For 12 crystals of space group Cm, a minimum direct gap of 1.328 eV is sought, within 0.100 eV. One candidate at a time is calculated, using PBEsol in Quantum ESPRESSO 7.5. Before these calculations, the structures had been relaxed with PBE. Known values of mean atomic mass are given for all candidates in the following table.

```
candidate    mean atomic mass (u)
AlGa4As5                     68.0
Ca2Mg4Bi3Sb                  92.6
ScGa3O6                      35.0
Sc3AlO6                      25.8
Y2ScInN4                     49.2
Sc3AlB2N6                    22.3
ScAl2GaN4                    28.1
Al5GaN6                      24.1
SiGeN2O                      28.9
GeSnTeSe                     99.5
BaSrTi2O6                    41.7
Si4Sn                        46.2
```

It has been found for crystals of space group Cm that, where the mean atomic mass is higher, the minimum direct gap is mostly smaller. This guides the search.

1. The first candidate is GeSnTeSe. Its minimum direct gap comes out as 0.171 eV.
2. This is too low. So a crystal with a lower mean atomic mass is taken next: AlGa4As5, with 68.0 u. It gives 0.389 eV.
3. The value is too low. The next candidate, Y2ScInN4, has a lower mean atomic mass (49.2 u). For it, 1.307 eV is obtained.

The crystal sought has therefore been found.